Which of these 13 crystals of space group Imm2 has a formation energy of -0.931 eV/atom, within 0.100 eV/atom? Each candidate is calculated in turn, with PBE in VASP. For each candidate the mean atomic mass is available in advance:

| candidate | mean atomic mass (u) |
|---|---|
| LiNbSO | 36.98 |
| Zn6SnO7 | 44.50 |
| SrAl2SnO6 | 35.63 |
| Co4S5F3 | 37.75 |
| Hf2CoPd2Si4 | 82.34 |
| Al3SbAsP | 51.43 |
| NbVO4 | 34.64 |
| Ga2In3As2N3 | 67.58 |
| AuPd | 151.69 |
| ZrHfTiO6 | 45.95 |
| Al8Ni2CuAgPt4 | 80.31 |
| Al5Sb4As | 69.69 |
| Cs2MnFeS4 | 63.11 |

Earlier data on crystals of space group Imm2 help here. Those with a higher mean atomic mass tend to have a higher formation energy. So the mean atomic mass points to the next candidate. The search begins with Hf2CoPd2Si4, whose formation energy is -0.332 eV/atom. The result is above the target. So the next pick is Cs2MnFeS4, with a lower mean atomic mass of 63.11 u. It gives -0.875 eV/atom. This crystal matches the target -0.931 eV/atom. The search stops after two runs.